Target: a band gap of 1.55 eV, within 0.06 eV, among 12 crystals that contain indium. Candidates are computed in turn with PBE+D3 in ABINIT. The geometries used here were relaxed with PBE beforehand. The mean atomic mass of each candidate is already known:

```
candidate            mean atomic mass (u)
AlInS3 (R3c)                           48
AlGaIn2S6 (R3)                         52
AlGaIn2Sb4 (Pm)                       102
Al2InAs3 (Imm2)                        66
Al2InP3 (Imm2)                         44
Ga3InN4 (P3m1)                         48
In4SbAs3 (P-43m)                      101
CsRbInAgCl6 (F-43m)                    65
AlGaIn2N4 (Pm)                         48
Al2InSb3 (Imm2)                        89
AlGaIn2P4 (Pm)                         56
Ga3InP4 (P3m1)                         56
```

Among crystals that contain indium, those whose mean atomic mass is higher have mostly shown a smaller band gap in earlier results. The search uses this as a guide. Starting with AlInS3, the calculated band gap is 1.39 eV. To go up, the next choice is Al2InP3, whose mean atomic mass of 44 u is lower. It gives 1.58 eV. That matches the target of 1.55 eV, so this is the crystal sought, found after two runs.